The question for CaClF (P4/nmm) is this: at which biaxial strain in the (100) plane does its static permittivity come to 13.8, within 0.1? Calculations with PBE in VASP 6.6.1 will tell us. We should keep in mind that runs are possible only at 0, +1.2, +2.4 and +3.6 %.

Our first run is made at +2.4 % and returns 13.0. We are below the target and need a second point to see which way to go. At 0 % the calculation gives 11.8.

If we draw a straight line through the last two results, it meets the target at roughly +4.0 %. We therefore run at +3.6 %, the closest setting available, and obtain 13.8. Since this is within the tolerance of the target, the search ends at this point.